What pressure brings the mean nearest-neighbour distance of Sb (Pm-3m) to 3.0198 Å, within 0.0050 Å? This was settled by calculations with PET-OMat-S, using UPET. The answer has to be looked for among 0, 2, 4, 6 and 8 GPa, since runs are possible at these settings only.

A first run was made at 0 GPa and gave 3.0939 Å. It is known that pressure usually brings the atoms closer together. With the current value too high, the search was therefore moved to 2 GPa, where 3.0640 Å was found. The last step went the right way but not far enough, so 6 GPa, further on, was run next. It gave 3.0179 Å. The target of 3.0198 Å is met within the tolerance, so no further runs were needed.